# Adjusting the biaxial strain in the (001) plane to obtain a target band gap for KInSe2 (I-42d)

The question addressed here was at which biaxial strain in the (001) plane the band gap of KInSe2 (I-42d) would equal 1.26 eV to within 0.01 eV. It was answered with PBE calculations in VASP 6.6.1. The grid of settings comprised -2, -1, 0, +1 and +2 % only.

The initial setting was 0 %, giving 1.40 eV.

The result exceeded the target. With only one point available, the direction of change was unknown, and a further run at −2 % gave 1.53 eV.

The straight line through the previous two runs crossed the target at about +2.2 %. At +2 %, the setting nearest to this, the value was 1.26 eV.

This lay close enough to the target of 1.26 eV, and the search stopped after three runs.